This search looked for the pressure that brought the volume per atom of Ba2ZrTaO6 (P4/mmm) to 13.986 Å³, with a tolerance of 0.030 Å³, using PBE+rVV10L in VASP. The workflow allowed runs at 0, 2.5, 5 and 7.5 GPa and at no other settings.

Starting at 0 GPa, the calculated value was 14.389 Å³. The run left the value too high. As pressure lowers the volume per atom, the setting was moved to 5 GPa, and the result was 13.991 Å³. This met the tolerance, and no further runs were needed. In total, two runs were made.